Out of 10 crystals of space group R3m that contain oxygen, one is sought whose elastic constant C12 equals 145.53 GPa within 5.00 GPa. The elastic constant C12 is computed candidate by candidate with PBEsol in Quantum ESPRESSO 7.5.

The table below lists the formation energy for each candidate. These values come from earlier calculations.

| candidate | formation energy (eV/atom) |
|---|---|
| Sc2ZnO4 | -2.967 |
| MgCdO2 | -1.790 |
| MgAlInO4 | -2.476 |
| Sc2CdO4 | -2.808 |
| CsNO3 | -1.141 |
| MgScGaO4 | -2.761 |
| HfSnO3 | -2.621 |
| LiCoSeO | -0.974 |
| YAsO3 | -2.443 |
| TlNO3 | -0.656 |

Earlier results for crystals of space group R3m that contain oxygen show that the formation energy and the elastic constant C12 mostly move in opposite directions. This trend guides the choice of candidates.

The calculation begins with Sc2ZnO4 and yields 162.40 GPa.

This result is too high. A crystal with a higher formation energy is taken next. This is MgScGaO4, with a formation energy of -2.761 eV/atom, and it gives 137.53 GPa.

A straight line through the last two results puts the target at a formation energy of about -2.827 eV/atom. Of the remaining candidates, Sc2CdO4 comes nearest, with -2.808 eV/atom. It gives 142.14 GPa.

With this result the sought crystal is found. The search is complete.